We wanted to find the biaxial strain in the (001) plane at which the volume per atom of Ir (fcc) came to 13.79 Å³, within 0.04 Å³, and answered this with PBEsol calculations in GPAW 26.7.0. Only -1.5, 0, +1.5 and +3 % were open to calculation, so the answer had to be chosen from among these values.

Starting at 0 %, we found 14.03 Å³. The result so far was too high. Since stretching a crystal usually gives it more volume, the next run used -1.5 %, which gave 13.78 Å³. With the result inside the tolerance around the target of 13.79 Å³, the search finished after two runs.